The question is which of 10 crystals of space group Pmn2_1 has a maximum zone-centre phonon frequency without LO shift of 454.4 cm⁻¹, within 20.0 cm⁻¹. I calculate the maximum zone-centre phonon frequency without LO shift with PBEsol in the unnamed plane-wave code, one candidate at a time.

From earlier calculations I already have the mean nearest-neighbour distance of every candidate. They are listed here.

```json
[
  {"candidate": "HfGeO4", "mean nearest-neighbour distance (Å)": 1.9419},
  {"candidate": "Cu3PS4", "mean nearest-neighbour distance (Å)": 2.1506},
  {"candidate": "CoPtSiGe", "mean nearest-neighbour distance (Å)": 2.3435},
  {"candidate": "TiPtSiGe", "mean nearest-neighbour distance (Å)": 2.5225},
  {"candidate": "HfTiB2", "mean nearest-neighbour distance (Å)": 2.1213},
  {"candidate": "CdZnS2", "mean nearest-neighbour distance (Å)": 2.3671},
  {"candidate": "Li2CdSnS4", "mean nearest-neighbour distance (Å)": 2.4131},
  {"candidate": "In2PN", "mean nearest-neighbour distance (Å)": 2.2567},
  {"candidate": "CsRbPb2I6", "mean nearest-neighbour distance (Å)": 3.2847},
  {"candidate": "ZnCu2SiS4", "mean nearest-neighbour distance (Å)": 2.1946}
]
```

Earlier results for crystals of space group Pmn2_1 show that those with a larger mean nearest-neighbour distance mostly have a lower maximum zone-centre phonon frequency without LO shift. This relation guides the choice among the candidates.

The first calculation, for Li2CdSnS4, gives a maximum zone-centre phonon frequency without LO shift of 397.2 cm⁻¹.

The value lies below the target, which points to a smaller mean nearest-neighbour distance. The next candidate is CoPtSiGe, with 2.3435 Å, and it yields 462.9 cm⁻¹.

This crystal meets the criterion, so I stopped after two runs.